Task: find the biaxial strain in the (0001) plane at which the strain normal to the plane of HfSn4Se10 (P-3m1) reaches -0.773 %, within 0.080 %. Each trial is an r2SCAN+D3(BJ) calculation in VASP. For this exercise, the available settings are limited to -1, -0.5, +0.5 and +1 %.

Starting at -1 %, the result is 0.728 %.

So far the result is too high, and it is known that a crystal that is stretched in a plane usually gets thinner across it. The search therefore continues with -0.5 % and obtains 0.371 %.

From a linear estimate based on the last two runs, the target lies near +1.10 %. The closest setting we can use is +1 %, giving -0.787 %.

The target of -0.773 % is now met within the tolerance, and the search is complete.